## Worked example: which of the crystals that contain tin has the wanted mean nearest-neighbour distance

There are 11 candidates, all of them crystals that contain tin. We want one with a mean nearest-neighbour distance of 2.521 Å, accurate to 0.020 Å. The calculations use PBE+D3(BJ), run in VASP. The mean atomic mass of each candidate is already known. It is listed below.

```
candidate	structure	mean atomic mass (u)
ZrSnS4	P-3m1	56.36
AgSn3	P-3m1	116.00
HgSnTeSe	Pmm2	131.47
Zn2GeSnN4	Pc	47.27
GeSn4Se5S5	P3m1	73.51
TiSn2Se6	R-3	84.35
GeSnBi4Se8	Cm	118.50
PtSn3Se8	C2/m	98.58
TiSn2Se6	C2/m	84.35
PtSn2Se5S	Cm	95.49
VSnSeS3	Cm	57.47
```

Earlier results for crystals that contain tin show a trend. Those with a higher mean atomic mass mostly have a larger mean nearest-neighbour distance. We use this to guide the choice. The first candidate is Zn2GeSnN4. Its mean nearest-neighbour distance comes out as 1.963 Å. Too low. Next comes PtSn2Se5S, with a higher mean atomic mass of 95.49 u. It yields 2.517 Å. This lies within the tolerance. The search therefore stops at this crystal.